**Crystals that contain bismuth: screening by volume per atom**

Search among 14 crystals that contain bismuth for one with a volume per atom of 44.25 Å³, with a tolerance of 1.00 Å³. The volume per atom of each candidate is calculated in turn, with PBEsol in VASP. Candidates and their known mean atomic mass:

```
candidate   structure  mean atomic mass (u)
YV2BiO8           I-4                 43.98
Rb3Bi           Fm-3m                116.35
ScFe2BiO6        C2/m                 46.16
AlBiAsP            Cc                 85.46
CsBi           P4/mmm                170.94
Li6BiSb        P4/mmm                 46.55
ScBiH6          Fm-3m                 32.50
MnAlBi2O6        Amm2                 59.59
AlGa5BiAs5       P3m1                 79.93
Li3Bi           Fm-3m                 57.45
Sr2TiBiO6      P4/mmm                 52.81
Ba2IrBiO6       Fm-3m                 77.19
Cu3BiSe4         C2/m                 89.44
NaHf2BiO6        Amm2                 68.49
```

Earlier results for crystals that contain bismuth show that those with a higher mean atomic mass mostly have a larger volume per atom. This guides the choice among the candidates.

Starting with NaHf2BiO6, the result is 13.78 Å³.

With the value too low, Rb3Bi comes next for its higher mean atomic mass of 116.35 u, and it gives 44.27 Å³.

This is the crystal we were looking for, so the search stops here.